The effective hole mass across crystals that contain aluminium: a search for one value

Our goal is an effective hole mass of 0.730 mₑ, within 0.030 mₑ, among 13 crystals that contain aluminium. We compute the effective hole mass of one candidate after another with GLLB-SC in GPAW 26.7.0. PBEsol supplies the relaxed structures on which these calculations rest. The table lists the minimum direct gap of every candidate, taken from earlier calculations.

\begin{tabular}{lr}
\hline
candidate & minimum direct gap (eV) \\
\hline
ScAlN2 (P-4m2) & 5.222 \\
AlB2N3 (I-4m2) & 5.791 \\
AlP (zinc blende) & 4.740 \\
InAlSb2 (I-42d) & 1.299 \\
Al3Ga3As4P2 (P3m1) & 1.809 \\
AlGaIn2N4 (Cm) & 1.442 \\
AlInAsP (Pmm2) & 2.109 \\
Al3Ga2InP6 (Pm) & 2.609 \\
Al2Ga5InN8 (I-4m2) & 3.022 \\
AlBAs2 (P3m1) & 0.660 \\
AlInS3 (R3c) & 3.404 \\
Al2InN3 (I-4m2) & 3.125 \\
Al3GaSb3As (Cm) & 1.051 \\
\hline
\end{tabular}

Among crystals that contain aluminium, a larger minimum direct gap mostly goes with a larger effective hole mass, according to earlier results. This guides our next pick.

The first candidate is AlBAs2. It gives 0.270 mₑ. Since the value lies below the target, we move to a larger minimum direct gap and take AlInAsP, at 2.109 eV. It yields 0.248 mₑ. Against the rule of thumb, AlInAsP leaves us further from the target, which shows the limits of the minimum direct gap as a guide. Since the value lies below the target, we move to a larger minimum direct gap and take AlInS3, at 3.404 eV. It yields 0.722 mₑ. This is the crystal we are looking for, so the search stops here.